## Worked exercise: searching crystals of space group Cmc2_1 for a given band gap

Problem: which of 9 crystals of space group Cmc2_1 has a band gap of 0.948 eV, within 0.200 eV? We calculate the band gap one candidate at a time, with revTPSS in VASP 6.6.1. The geometries used here come from an earlier relaxation with PBEsol. We already have the mean atomic mass for each crystal. It is shown in the table.

| candidate | mean atomic mass (u) |
|---|---|
| LaTaO4 | 63.98 |
| Ga2InAs3 | 79.84 |
| Ge2N2O | 37.85 |
| Ag2GeO3 | 56.06 |
| Si2N2O | 20.04 |
| NaSi2N3 | 20.20 |
| Ga2InP3 | 57.86 |
| Na2FeO3 | 24.97 |
| Ti2N2O | 27.95 |

Earlier results for crystals of space group Cmc2_1 show a trend. Those with a higher mean atomic mass mostly have a smaller band gap. We use this to guide the choice.

First we take Na2FeO3. Its band gap is 0.461 eV. This is too low. So we choose a crystal with a lower mean atomic mass: Si2N2O, with 20.04 u. It gives 5.197 eV. The result exceeds the target. The next candidate should have a higher mean atomic mass. We take NaSi2N3, whose mean atomic mass is 20.20 u, and obtain 4.320 eV. Step one is to fix the range. By the search rule and the results so far, the mean atomic mass of the wanted crystal lies between 20.20 u and 24.97 u. Step two is to compare the untried candidates with this range. No candidate falls within it. The closest result stays with Na2FeO3, at 0.461 eV.